This section looks for the shear strain between [100] and [010] that gives TaCr2WP4 (Amm2) a mean nearest-neighbour distance of 2.33 Å, within 0.01 Å. All runs use r2SCAN in VASP. Calculations are available only at 0, +2.25, +4.5 and +6.75 %.

At 0 %, the first run gives 2.38 Å.

A value that is too high came from the first run. That run used a setting at the end of the range. The remaining candidates all lie on one side. +4.5 % comes next. The result is 2.35 Å.

By a straight line through the last two results, the target lies at about +7.5 %. Of the available settings, +6.75 % is nearest. It yields 2.33 Å.

The result at +6.75 %, 2.33 Å, meets the target. No further run is needed.